Finding the biaxial strain in the (001) plane that gives CaF2 (fluorite) a chosen density

The task was to set the biaxial strain in the (001) plane so that CaF2 (fluorite) had a density of 3.16 g/cm³, within 0.01 g/cm³. Calculations with PBE+D3(BJ) in VASP answered it. The available settings were -3, -2, -1 and 0 %. No others could be used.

The search began at −3 %, which gave 3.30 g/cm³. Stretching a crystal usually lowers its density. The value so far was too high, so this fixed the side to search. We ran −1 % and obtained 3.20 g/cm³. Fitting a straight line to the last two points gave about −0.2 %. At 0 %, the nearest available setting, the value was 3.16 g/cm³. This lay within the tolerance of the target, so we stopped.

For reference, every run is listed below in the order it was made.

| strain (%) | density (g/cm³) |
|---|---|
| −3 | 3.30 |
| −1 | 3.20 |
| 0 | 3.16 |